We searched 8 elemental crystals for one with a shear modulus of 21.00 GPa, within 4.00 GPa, computing the shear modulus of each candidate in turn with rVV10 in the unnamed code.

The table below lists the mean nearest-neighbour distance of each candidate, as known from earlier calculations.

| candidate | structure | mean nearest-neighbour distance (Å) |
|---|---|---|
| La | fcc | 3.749 |
| Ac | fcc | 4.019 |
| Sc | fcc | 3.251 |
| C | diamond | 1.552 |
| Te | P3_121 | 2.929 |
| C | R-3m | 1.426 |
| Se | P3_121 | 2.467 |
| Y | fcc | 3.571 |

Earlier results for elemental crystals show that those with a larger mean nearest-neighbour distance mostly have a lower shear modulus, which guides the choice among these candidates.

The first candidate is C (diamond), whose shear modulus comes out as 511.18 GPa. Since the result is too high, we chose Ac, whose mean nearest-neighbour distance is larger at 4.019 Å, and obtained 14.12 GPa. A straight line through the last two results puts the target at a mean nearest-neighbour distance of about 3.985 Å. Of the remaining candidates, La (3.749 Å) comes nearest, and it gives 15.11 GPa. As this falls short of the target, we moved to Y, a crystal with a smaller mean nearest-neighbour distance (3.571 Å), which gives 23.41 GPa. With this the target of 21.00 GPa is met within the tolerance, and this crystal is the answer.